Among 12 crystals of three elements, one with an effective electron mass of 0.382 mₑ within 0.030 mₑ is sought. Candidates are calculated one after another using PBEsol in GPAW. The table below lists the band gap of each candidate, taken from earlier calculations.

```
candidate          band gap (eV)
CsNa2As (Heusler)           0.58
RePbF6 (R-3m)               1.23
Zr2HfN4 (Imma)              0.56
VBS4 (I-4)                  0.52
Ge3Sn3N8 (R3)               0.70
BeHg3S4 (P-43m)             0.43
CsBrO3 (R3m)                3.80
Tl2BrF (P4/mmm)             1.16
Na6SeS2 (I4/mmm)            2.22
PbSb2O6 (P-31m)             1.98
CsGeCl3 (R3m)               1.00
Li4PCl (R-3m)               0.62
```

Earlier results for crystals of three elements show that those with a larger band gap mostly have a larger effective electron mass. This trend guides the choice of candidates.

Calculated first, RePbF6 has an effective electron mass of 1.576 mₑ. A result above the target calls for a crystal with a smaller band gap. The next candidate, BeHg3S4 (0.43 eV), gives 0.085 mₑ. A linear estimate from the last two results puts the target near a band gap of 0.59 eV. The nearest remaining candidate is CsNa2As, at 0.58 eV, which yields 0.074 mₑ. The calculation for CsNa2As contradicts the rule of thumb, moving the result away from the target. Other factors besides the band gap play a role, and the search continues. As the result falls short of the target, the next candidate has a larger band gap. This is Tl2BrF, at 1.16 eV, which gives 0.401 mₑ. This crystal is therefore the one sought, and the search ends.